Target: a formation energy of -2.0220 eV/atom, within 0.0900 eV/atom. Candidates: 10 crystals that contain vanadium. Method: RPBE in VASP, one candidate per run. The table lists the mean nearest-neighbour distance of each candidate, taken from earlier calculations.

```
candidate,mean nearest-neighbour distance (Å)
VWCN (R3m),2.0802
VWPC (R3m),2.2010
VWCS (R3m),2.1997
ScVSi2O8 (I-4m2),1.7139
YVSi2O8 (I-4m2),1.7366
TiVWGe6 (P2),2.6486
Ta3Nb2VN6 (P3),2.0690
VO2 (rutile),1.9396
Ta3VC2 (P3m1),2.1599
TaVC2 (P-6m2),2.1502
```

Among crystals that contain vanadium, those with a larger mean nearest-neighbour distance mostly have a higher formation energy, according to earlier results. The search uses this trend.

The first candidate is Ta3Nb2VN6. Its formation energy comes out at -0.9556 eV/atom. This is too high, so a crystal with a smaller mean nearest-neighbour distance is next: YVSi2O8, with 1.7366 Å. It gives -2.3970 eV/atom. Since this is too low, a crystal with a larger mean nearest-neighbour distance is taken next: VO2, with a mean nearest-neighbour distance of 1.9396 Å, which gives -2.1705 eV/atom. The search found no matching crystal. Judging by the results and the guiding rule, the wanted mean nearest-neighbour distance lies between 1.9396 Å and 2.0690 Å. The untried candidates all fall outside these limits. Of the computed crystals, VO2 came nearest, at -2.1705 eV/atom.